For Si3Ge3N8 (R3), the question is which strain along [0001] under uniaxial stress gives a band gap of 2.74 eV, within 0.03 eV. Calculations with PBE+D3(BJ), run in SIESTA, are used to answer it. For this question, results exist at 0, +1.5, +3 and +4.5 % only.

The first run, at 0 %, gives 2.90 eV.

The search began at one boundary of the settings, where the value proved too high. Moving to the only side left, it tries +1.5 % and finds 2.73 eV. This is close enough to 2.74 eV to stop, after two runs in total.